Among 15 crystals of three elements, we look for a minimum direct gap of 3.767 eV within 0.200 eV, computing each candidate with LAK in VASP. The structures come from a prior relaxation with r2SCAN. For each candidate we already know the mean atomic mass, given below:

\begin{tabular}{lr}
\hline
candidate & mean atomic mass (u) \\
\hline
MgCd7Se8 (P3m1) & 90.2 \\
TiGeO4 (P312) & 30.7 \\
YAsO4 (I4\_1/a) & 38.0 \\
AlHO2 (Pmn2\_1) & 15.0 \\
HfPbO3 (I4/mcm) & 86.7 \\
HfTi3O8 (Cm) & 37.5 \\
Zn3Se2S (P3m1) & 64.4 \\
Zr3HfSe8 (P-43m) & 90.3 \\
SiGeSn2 (P-4m2) & 84.5 \\
InAlN2 (R3m) & 42.5 \\
CaZn2O3 (P3m1) & 36.5 \\
Mg3Se2S (P-3m1) & 43.8 \\
Y2Ge2O7 (Fd-3m) & 39.6 \\
YAlO3 (Imma) & 32.8 \\
RbNaF2 (P4/mmm) & 36.6 \\
\hline
\end{tabular}

Among crystals of three elements, a higher mean atomic mass has mostly gone together with a smaller minimum direct gap in earlier results, and the search makes use of this.

Candidate one is Zr3HfSe8, which yields 0.959 eV.

To raise the result, we pick Zn3Se2S, whose mean atomic mass is lower at 64.4 u. The calculation gives 2.429 eV.

A linear estimate from the last two results places the target near a mean atomic mass of 40.8 u. We take Y2Ge2O7, the closest remaining candidate at 39.6 u, and obtain 4.644 eV.

A straight line through the last two results puts the target at a mean atomic mass of about 49.4 u. Among the remaining candidates Mg3Se2S comes nearest (43.8 u), and it gives 3.656 eV.

This crystal matches the target of 3.767 eV, and the search stops after four runs.